Calculations with LDA in CP2K 2026.2 are used to determine the biaxial strain in the (001) plane at which the strain normal to the plane of SiGe3Sn2 (Imm2) equals 0.327 %, within 0.080 %. Calculations can be carried out at the following settings only: -1, -0.5, +0.5 and +1 %.

A first run is made at −1 %, and a value of 0.768 % is obtained. It is known that a crystal that is stretched in a plane usually gets thinner across it. With the current value too high, the setting is therefore moved to +0.5 %, and −0.398 % is obtained. If the last two points are joined by a straight line, the target is met at roughly −0.43 %. At −0.5 %, the nearest setting that can be used, the result is 0.381 %. The required value, 0.327 %, is reproduced within the tolerance, and the search is concluded.